Among 9 crystals of space group R32, a formation energy of −0.774 eV/atom, within 0.100 eV/atom, is sought. Each candidate is calculated in turn with SevenNet-0 in SevenNet.

For each candidate, the mean nearest-neighbour distance from earlier calculations is:

```
candidate    mean nearest-neighbour distance (Å)
Sr3YSi8                                   2.6303
SrZrAl2O6                                 1.9748
AlInO3                                    1.9913
LaLuAl2O6                                 1.9908
Sr2Au3Sb3O8                               2.2156
Co5Pd                                     2.4955
HfTi2PbO6                                 2.0387
KLiTa2O6                                  2.0970
ZnSnO3                                    2.0568
```

Among crystals of space group R32, those with a larger mean nearest-neighbour distance have mostly had a higher formation energy in earlier results, and the search uses this. First candidate: AlInO3. Its formation energy comes out as −2.226 eV/atom. The value lies below the target, so Sr2Au3Sb3O8 is chosen for its larger mean nearest-neighbour distance, 2.2156 Å. It yields −1.070 eV/atom. The result lies below the target, so Co5Pd is tried next, as its mean nearest-neighbour distance is larger (2.4955 Å). It gives 0.042 eV/atom. No candidate was found for the target of −0.774 eV/atom. The expected mean nearest-neighbour distance lies between 2.2156 Å and 2.4955 Å, as set by the results and the search rule, and no untried candidate has a value there. Sr2Au3Sb3O8 came closest, with −1.070 eV/atom.